### Tuning the density of BaSrHfTiO6 (P4/nmm) by biaxial strain in the (001) plane

I look for the biaxial strain in the (001) plane that gives BaSrHfTiO6 (P4/nmm) a density of 7.036 g/cm³, within 0.010 g/cm³. Method: r2SCAN, run in the unnamed plane-wave code. I have no settings other than -2.25, -1.5, -0.75 and 0 % to work with.

I begin with 0 % and get 6.804 g/cm³. Current result: too low. Because stretching a crystal usually lowers its density, the next setting is -1.5 %. It gives 6.954 g/cm³. Drawing a straight line through the last two results, I expect the target at about -2.32 %. At -2.25 %, the nearest setting, the result is 7.029 g/cm³. That meets the target of 7.036 g/cm³, and I end the search.